Among 8 silver-doped crystals, the search looks for one whose change in volume per atom comes to −0.995 %, give or take 0.070 %, calculating candidates one by one with PET-OMAD-S in UPET 0.3.1. For every candidate, the distance to the site's neighbours is known from previous calculations, as the following table shows.

| candidate | crystal structure | defect | mean distance to neighbours (Å) |
|---|---|---|---|
| CuOsO3 | R-3c | Ag-doped, cell of 40 atoms | 2.1473 |
| La4Pb3 | I-43d | Ag-doped, cell of 28 atoms | 3.3114 |
| Mg2Si | antifluorite | Ag-doped, cell of 48 atoms | 2.7468 |
| Li2ZnPd4Sn | R-3m | Ag-doped, cell of 32 atoms | 2.7170 |
| LiBr | wurtzite | Ag-doped, cell of 36 atoms | 2.6566 |
| Ni2Ir3RuSi3 | P3m1 | Ag-doped, cell of 36 atoms | 2.6527 |
| BaLaCuBO5 | P4bm | Ag-doped, cell of 36 atoms | 2.1029 |
| Mg5Au | R32 | Ag-doped, cell of 24 atoms | 3.0571 |

Earlier results for silver-doped crystals offer a useful guide: among them, a larger distance to the site's neighbours mostly goes with a smaller change in volume per atom. That pattern shapes the choice of which candidate to try. First in line is Ag-doped Mg5Au, with a calculated change in volume per atom of 0.915 %. That is too high, so the next candidate should have a larger distance to the site's neighbours: Ag-doped La4Pb3, with 3.3114 Å. It gives −1.020 %. This result is close enough to the target of −0.995 %, which makes this crystal the one sought.